The question is which of 11 crystals of space group Pm that contain sulfur has a Young's modulus of 35.12 GPa, within 2.00 GPa. The Young's modulus is calculated with MACE-MPA-0 in MACE 0.3.16, one candidate at a time.

Earlier calculations give the formation energy for each candidate, as shown below.

```
candidate	formation energy (eV/atom)
Hg8Te3Se2S3	-0.1600
Al4Te2SeS	-0.5031
Cd8Te3Se2S3	-0.5590
K2Y2S3O	-2.0921
Nb3V3S8	-1.0177
Mg2ZnCdS4	-1.0678
NaLiMn2S4	-0.6810
SnPbTeS	-0.3832
Mn2ZnCdS4	-0.6378
Mn2Cu4SiGeS8	-0.4753
Mg6Cd2Hg2TeSeS8	-0.9398
```

The choice was guided by earlier results for crystals of space group Pm that contain sulfur, in which a higher formation energy usually accompanied a lower Young's modulus.

The first candidate is Mn2ZnCdS4, whose Young's modulus comes out as 40.79 GPa.

This is too high, so a crystal with a higher formation energy is taken next: Al4Te2SeS, with a formation energy of -0.5031 eV/atom. It gives 38.73 GPa.

The straight line connecting the two most recent results reaches the target at a formation energy of about -0.2670 eV/atom, so Hg8Te3Se2S3, with -0.1600 eV/atom, is calculated next. It gives 35.94 GPa.

This crystal is therefore the one that was sought, and the search ended there.